To find the thickness of a film with (311) faces that gives InPt3 (Cu3Au type) a work function of 4.934 eV (within 0.006 eV), I ran the unnamed code with r2SCAN at several settings. Keep in mind that the settings are limited to 3.6, 4.8, 6 and 7.2 Å.

I began with a run at 3.6 Å. It came out at 4.807 eV. My first run was at an end of the range. The value came out too low. That leaves settings on one side only, so I moved to 4.8 Å. It gives 4.849 eV. The step helped but fell short. So I went further, to 6 Å. That gave 4.919 eV. The value moved the right way but didn't get there. So I pushed on to 7.2 Å, which gave 4.937 eV. This lies within the tolerance of the target. The search took four runs.

This table sums up the runs above, in order.

| thickness (Å) | work function (eV) |
|---|---|
| 3.6 | 4.807 |
| 4.8 | 4.849 |
| 6 | 4.919 |
| 7.2 | 4.937 |